Using MACE-MPA-0 in MACE 0.3.16, I searched for the biaxial strain in the (0001) plane that brings the density of SnSiO4 (P6_3) to 3.05 g/cm³, within 0.01 g/cm³. The available settings are -3, -2, -1 and 0 %. No runs are possible between or beyond these values.

My first run was at -1 %. It gave 3.00 g/cm³. At this point the result was too low. It is known that stretching a crystal usually lowers its density, and that told me which side to search on. The next setting was -2 %, with a result of 3.05 g/cm³. Since this lies within the tolerance, no further runs were needed. The search took two runs in total.